Finding the biaxial strain in the (0001) plane that gives AlIn3O6 (R3) a chosen in-plane stress

For AlIn3O6 (R3), the in-plane stress should reach 2.90 GPa, give or take 0.60 GPa. The setting varied is the biaxial strain in the (0001) plane, and each run uses PBE in GPAW. Runs are available only at the following settings: -1.6, -0.8, +0.8 and +1.6 %.

At -0.8 %, the starting point, the result is -2.90 GPa.
So far the result is too low. It is known that more stretching needs more tensile stress, which points the search toward +0.8 %. That run gives 2.79 GPa.
That is within the tolerance, so the search ends here.